Cs2SnI6 (Fm-3m): locating a target mean nearest-neighbour distance as a function of strain along [111] under uniaxial stress

A target mean nearest-neighbour distance of 3.205 Å for Cs2SnI6 (Fm-3m), within 0.001 Å, is approached by varying the strain along [111] under uniaxial stress, with each run computed using PBE in VASP. Calculations were restricted to -2.25, -1.5, -0.75 and 0 %.

The first run, at 0 %, gives 3.211 Å. Because stretching a crystal usually moves its atoms apart and the current value was too high, -1.5 % was chosen for the next run, giving 3.199 Å. From a straight line through the two most recent results, the target is expected at about -0.75 %. At -0.75 %, the nearest available setting, 3.205 Å is obtained. The result falls within the tolerance, and the search was terminated at this point.